**Finding the right share of Ti replaced by Sn for the density of HfTi3O8 (Immm)**

You wanted to know what share of Ti replaced by Sn brings the density of HfTi3O8 (Immm) to 5.646 g/cm³, give or take 0.090 g/cm³. I ran MACE-MPA-0+D3(BJ) calculations in MACE to find out. The calculations can only be run at 0, 33.3, 66.7 and 100 %.

At 33.3 %, the starting point, the result was 6.276 g/cm³.

That is above the target. To see which way the value moves, a second run was needed, and at 100 % it gave 7.374 g/cm³.

That was the wrong direction. Going to the other side, at 0 %, gave 5.665 g/cm³.

That falls within the tolerance, so no further runs were needed.